Among 9 crystals that contain germanium, one with a volume per atom of 15.69 Å³, within 0.30 Å³, is to be found. Candidates are calculated one by one with LAK in VASP. The following table gives the known mean atomic mass of each candidate.

```
candidate    structure  mean atomic mass (u)
HfGeO4          I4_1/a                  52.5
GeO2            P6_422                  34.9
ZrGe2SnO6          R3m                  45.1
TaGe             P2_13                 126.8
Li8SiGeO8         Amm2                  15.8
Zr3TaSi2Ge2         Pm                  82.0
SiGeSn2O8         C2/m                  38.8
Ge3C5            P-43m                  34.7
MoGe             P2_13                  84.3
```

Earlier calculations on crystals that contain germanium show that the volume per atom mostly increases with the mean atomic mass. This rule, which we apply only to crystals that contain germanium, guides the choice.

Our first choice is HfGeO4, which gives 10.56 Å³. Since the value is too low, we look for a higher mean atomic mass. MoGe, at 84.3 u, gives 15.84 Å³. That matches the target of 15.69 Å³, and the search is complete.